At which share of Pt replaced by Au would the mean nearest-neighbour distance of Pt (fcc) come to 2.783 Å, within 0.006 Å? This was determined by r2SCAN calculations in the unnamed plane-wave code. Calculations could be carried out only at 0, 12.5, 50, 75 and 100 %.

The first run, at 50 %, gave 2.827 Å. The value was above the target. Since one run gave no direction, a second run followed at 0 %, giving 2.786 Å. The result lay close enough to the target of 2.783 Å, so the search stopped here.